Picking a candidate from crystals that contain nitrogen by minimum direct gap

The question is which of 13 crystals that contain nitrogen has a minimum direct gap of 4.7 eV, within 0.2 eV. We calculate the minimum direct gap one candidate at a time with mBJ in VASP. All structures used here come from an earlier relaxation with PBEsol. Each candidate's mean atomic mass is known beforehand and is listed here.

| candidate | mean atomic mass (u) |
|---|---|
| AlNO4 (I-4) | 17.5 |
| AlGa5N6 (Cm) | 38.3 |
| CsCNO (Pnma) | 43.7 |
| Hf3Ge3N8 (Pm) | 61.8 |
| ScGaN2 (P-4m2) | 35.7 |
| Al7InN8 (Cm) | 26.0 |
| Al3In2N5 (R3m) | 38.1 |
| GaAl3N4 (Pm) | 25.8 |
| YScAlN3 (Imm2) | 33.8 |
| Al2GaInN4 (P3m1) | 36.8 |
| Ca6SbPN2 (P4/mmm) | 42.1 |
| CaSi6N8 (Imm2) | 21.4 |
| InBN2 (P-4m2) | 38.4 |

For crystals that contain nitrogen, earlier results point to a trend: as the mean atomic mass goes up, the minimum direct gap mostly goes down. So a higher mean atomic mass suggests a smaller minimum direct gap, and we pick accordingly.

Starting with Ca6SbPN2, we get a minimum direct gap of 1.2 eV. Below target, so on to GaAl3N4, where the mean atomic mass is lower (25.8 u). It gives 4.7 eV. So this is the one, and the search ends here.